Target: a maximum zone-centre phonon frequency without LO shift of 417.8 cm⁻¹ within 30.0 cm⁻¹, among 11 crystals of space group R3m. Each candidate is calculated in turn with rev-vdW-DF2 in VASP. Earlier calculations give the volume per atom of each candidate:

```
candidate  volume per atom (Å³)
SiPbSbP                    32.1
BiSbS3                     25.2
MgSnO3                     14.0
BiSbTe3                    33.7
ScSbSe3                    25.4
InPO3                      11.9
BiSbSe3                    28.0
CdPbSeS                    24.7
MgHgS2                     22.0
Ga2TeSe                    27.8
NaPO3                      14.5
```

Earlier results for crystals of space group R3m show that a larger volume per atom mostly goes with a lower maximum zone-centre phonon frequency without LO shift. This guides the choice of candidates.

First candidate: NaPO3, 1207.3 cm⁻¹. The value is above the target, so the next candidate has a larger volume per atom. This is SiPbSbP (32.1 Å³), which gives 496.1 cm⁻¹. Above the target, so a larger volume per atom is tried next. BiSbTe3, at 33.7 Å³, gives 154.0 cm⁻¹. After three runs, the search stops without a result. Its rule and the values found so far call for a volume per atom between 32.1 Å³ and 33.7 Å³, and no candidate left to try lies in that range. The closest value, 496.1 cm⁻¹, belongs to SiPbSbP.